Finding the share of Ge replaced by Si that gives GeS2 (P4_2/nmc) the volume per atom we want

So, for GeS2 (P4_2/nmc): which share of Ge replaced by Si brings its volume per atom to 21.4 Å³, to within 0.1 Å³? We'll work it out with HSE06+D3(BJ), using the unnamed plane-wave code. Keep in mind that the choices are 0, 25, 50, 75 and 100 %. We can't do a run at any other setting.

The first run, at 75 %, gives 20.4 Å³. The value is below the target, but one run doesn't tell us which way to move. At 50 % we get 20.7 Å³. The last step went the right way but not far enough, so we go further, to 0 %. That gives 21.4 Å³. At 0 % the result is 21.4 Å³, within range of 21.4 Å³. We're done after three runs.